Here the goal is a maximum zone-centre phonon frequency without LO shift of 236.67 cm⁻¹, to within 6.00 cm⁻¹, among 15 crystals of space group P3m1 that contain sulfur. I did the calculations one by one with PBEsol in GPAW.

Earlier calculations give the bulk modulus of each candidate, listed in the table below.

| candidate | bulk modulus (GPa) |
|---|---|
| Hg4Se3S | 53 |
| Zn3Hg3Se2S4 | 63 |
| LiAlS2 | 43 |
| Hg4TeSeS2 | 51 |
| Cd2HgTeS2 | 53 |
| MgZnSeS | 60 |
| Cd2Hg2SeS3 | 58 |
| Mg2Hg2SeS3 | 56 |
| GeSn2Te2S | 44 |
| MgZn2CdS4 | 67 |
| Zn6TeSe3S2 | 66 |
| Hg2TeS | 48 |
| Zn2TeS | 61 |
| HgPb2TeS2 | 28 |
| MgHgS2 | 58 |

Among crystals of space group P3m1 that contain sulfur, a higher bulk modulus has mostly gone with a higher maximum zone-centre phonon frequency without LO shift in earlier results. I relied on that when picking candidates.

1. First I calculated Cd2HgTeS2 and got 278.60 cm⁻¹.
2. This is too high, so a crystal with a lower bulk modulus is next: Hg2TeS, with 48 GPa. It gives 239.64 cm⁻¹.

So this is the crystal I was looking for.